We look for the share of P replaced by As at which InP (zinc blende) has a band gap of 2.133 eV (to within 0.100 eV), using PBE0 in PySCF 2.15.1. The crystal structures were relaxed beforehand with PBEsol. Runs can be performed at 0, 25, 50, 75 and 100 %, but not at any intermediate setting.

A first run at 25 % gives 1.817 eV.

Too low so far. To see which way to move, we add a run at 75 %, giving 1.245 eV.

Wrong direction. A run at 0 %, on the opposite side, gives 2.123 eV.

This is within the tolerance, so the search ends here after three runs.

The table below lists all runs described above, in the order in which they were made.

<table>
<tr><th>share replaced (%)</th><th>band gap (eV)</th></tr>
<tr><td>25</td><td>1.817</td></tr>
<tr><td>75</td><td>1.245</td></tr>
<tr><td>0</td><td>2.123</td></tr>
</table>